**Search over biaxial strain in the (0001) plane for a target mean nearest-neighbour distance in Ca5ZnO6 (P-6m2)**

This section follows a search for the biaxial strain in the (0001) plane that brings the mean nearest-neighbour distance of Ca5ZnO6 (P-6m2) to 2.2333 Å, with a tolerance of 0.0010 Å, based on rigid-ion Morse runs in LAMMPS 22 Jul 2025. Runs are available at -1.5, 0, +1.5 and +3 % and at no other settings, which means the setting in question can only be one of these.

The initial run is made at 0 % and gives 2.2439 Å.
It is known that stretching a crystal usually moves its atoms apart. With the current value too high, this pointed the search toward −1.5 %, and the run there gave 2.2340 Å.
The result is within the tolerance of the target, which concludes the search.